**Looking through crystals that contain lanthanum for a suitable mean nearest-neighbour distance**

Using VASP 6.6.1 with AM05, the mean nearest-neighbour distance is calculated for one candidate at a time, to find which of 9 crystals that contain lanthanum has a value of 2.036 Å, within 0.030 Å. Each candidate's mean atomic mass is known in advance and appears in the table below.

| candidate | structure | mean atomic mass (u) |
|---|---|---|
| LaCrO3 | cubic perovskite | 48 |
| LaPbP | P-6m2 | 126 |
| LaTaO4 | I-4m2 | 64 |
| La3SnO | Pm-3m | 110 |
| LaCu5 | P6/mmm | 76 |
| SrLa2TiO6 | R32 | 51 |
| LaScAl2O6 | P4/mmm | 33 |
| CaLa2MnO6 | R-3 | 47 |
| La3YN4 | Pm-3m | 70 |

The choice of candidates was guided by a trend seen in earlier results for crystals that contain lanthanum: those with a higher mean atomic mass mostly have a larger mean nearest-neighbour distance.

1. For the first candidate, LaScAl2O6, the calculated mean nearest-neighbour distance is 1.996 Å.
2. This is too low, so the next candidate has a higher mean atomic mass: CaLa2MnO6, with 47 u. It gives 2.032 Å.

The result is within the tolerance, which means this crystal is the answer, found after two runs.